Which share of Sn replaced by Al gives SiSn (R-3m) a lattice parameter a of 4.1874 Å, within 0.0080 Å, is determined here by calculations with PET-OMat-S in UPET 0.3.1. Runs could be performed at 0, 7.14, 12.5 and 25 % and at no other settings.

The first run, at 12.5 %, gives 4.1523 Å. The value falls short of the target, and with only one run the direction is unknown. A second run at 0 % gives 4.2382 Å. Drawing a straight line through the last two results puts the target near 7.4 %, so the next run is at 7.14 %, the closest setting available. It gives 4.1852 Å. Since this is within the tolerance of the target value, the search was complete after three runs.